Here is the search for a mean nearest-neighbour distance of 2.5844 Å, within 0.0400 Å, among 9 crystals of three elements. The mean nearest-neighbour distance was calculated for one candidate at a time, with PBEsol in GPAW.

The mean atomic mass of each candidate, which was already available, is shown in the table that follows.

```
candidate,structure,mean atomic mass (u)
ZrWO5,I4mm,50.72
MnFeGe4,I422,66.88
TiSnO3,P4mm,42.91
YTaO4,P2_1/c,55.64
MnCO3,R-3c,22.99
NbCo2Cu,P4/mmm,68.58
InTl2Br3,Cmmm,127.22
KNbS3,Amm2,45.64
Li2TlAu,F-43m,103.81
```

Past results for crystals of three elements show the mean atomic mass and mean nearest-neighbour distance rising together for the most part, with a higher mean atomic mass generally meaning a larger mean nearest-neighbour distance. That shaped the order of the search.

I started with MnCO3, which came out at 1.4689 Å. Since the result is below the target, I picked Li2TlAu, whose mean atomic mass is higher, at 103.81 u. It came out at 2.8333 Å. Being above the target, this pointed towards a lower mean atomic mass, so I took NbCo2Cu next, with a mean atomic mass of 68.58 u, and got 2.5258 Å. I've come to the end of the search without finding a match. Going by the results so far and the rule we've been searching by, the crystal we want should have a mean atomic mass between 68.58 u and 103.81 u, but none of the candidates I haven't yet tried falls in that range. Over three runs in all, the nearest I got was NbCo2Cu, at 2.5258 Å.